The task is to find the biaxial strain in the (001) plane at which GeSnC2 (Cm) has a band gap of 2.166 eV, to within 0.009 eV. The answer is sought through r2SCAN calculations in GPAW. Runs can be performed only at -0.5, 0, +0.5 and +1 %.

The initial run is made at 0 % and gives 2.225 eV. The value exceeds the target. As one run does not reveal the direction, +0.5 % is tried next, giving 2.166 eV. That result lies within the tolerance, and the search is complete.